# Matching a desired band gap within crystals of space group P-6m2

The question is which of 10 crystals of space group P-6m2 has a band gap of 1.133 eV, within 0.090 eV. Candidates were calculated one after another with HSEsol using VASP. The geometries were taken from an earlier relaxation with PBE. For all candidates, the mean atomic mass is known in advance, as listed below.

\begin{tabular}{lr}
\hline
candidate & mean atomic mass (u) \\
\hline
Lu2ScAlO6 & 51.8 \\
Y2Te2O & 89.8 \\
ScAlBi2O6 & 58.6 \\
Y2Te2Se & 102.4 \\
Zn2TeSe & 84.3 \\
La2ZrS2N2 & 65.9 \\
Mn2PI & 66.9 \\
Co2PI & 68.9 \\
Sc3GaN4 & 32.6 \\
Ni2TeSe & 81.0 \\
\hline
\end{tabular}

For crystals of space group P-6m2, earlier results indicate that the band gap is mostly smaller where the mean atomic mass is higher. This was taken into account when the candidates were chosen. The first candidate is Co2PI, whose band gap was calculated as 0.000 eV. A crystal with a lower mean atomic mass was needed after this low value, and Lu2ScAlO6, at 51.8 u, was calculated, giving 4.630 eV. A straight line through the last two results places the target at a mean atomic mass of about 64.7 u. Of the remaining candidates, La2ZrS2N2 comes nearest (65.9 u), and it gave 1.078 eV. The result matches the target of 1.133 eV, and the search among the crystals was ended.